Finding the strain along [100] under uniaxial stress that gives TaW (Amm2) a chosen transverse strain

The aim is to find the strain along [100] under uniaxial stress at which TaW (Amm2) has a transverse strain of −0.823 %, within 0.080 %. The runs use EAM in LAMMPS 22 Jul 2025. Runs can be made at -2.4, -1.2, +1.2 and +2.4 % only.

The first run is made at −1.2 %. The result is 0.406 %. The last result was too high. In general, a crystal that is stretched in one direction usually shrinks across it. This led to +1.2 % as the next setting, with a result of −0.399 %. The last two runs define a straight line. It meets the target at about +2.5 %. The next run is at +2.4 %, the nearest setting. The result is −0.799 %. This is within the tolerance, and the search ended.